### Going through crystals that contain iodine for one with the wanted volume per atom

Goal: find which of 12 crystals that contain iodine has a volume per atom of 18.94 Å³, within 0.60 Å³. We calculate the volume per atom one candidate at a time with r2SCAN in VASP 6.6.1.

Here is the mean atomic mass for every candidate, known before the search:

| candidate | mean atomic mass (u) |
|---|---|
| KIO3 (P2_1/m) | 43 |
| Cs3RbLi2In2I12 (R3m) | 113 |
| K2ReI6 (Fm-3m) | 114 |
| SrTl2PbI6 (C2/m) | 146 |
| CsSnIBr2 (Amm2) | 108 |
| NaLaAsI (P4/mmm) | 91 |
| CsSnIBrCl (Pmmm) | 99 |
| LiBiI4 (Imma) | 121 |
| Cs2V2I3Br3 (P-6m2) | 99 |
| Cs2Cd2I5Br (I4/mmm) | 121 |
| Cd4CI4 (I4/mmm) | 108 |
| Cd2AsI (R3m) | 107 |

Among crystals that contain iodine, a higher mean atomic mass mostly goes with a larger volume per atom in earlier results. We use that to guide the choice. First candidate: Cd4CI4, with a volume per atom of 26.37 Å³. The last result is above the target, so the search moves to a lower mean atomic mass. NaLaAsI, with 91 u, gives 31.43 Å³. Not what the rule of thumb predicted: NaLaAsI is further off. Mean atomic mass isn't everything here. On to the next. Since the value exceeds the target, the next candidate is KIO3, whose mean atomic mass is lower at 43 u. Its result is 19.29 Å³. So this crystal is the one the search was after. Done after three runs.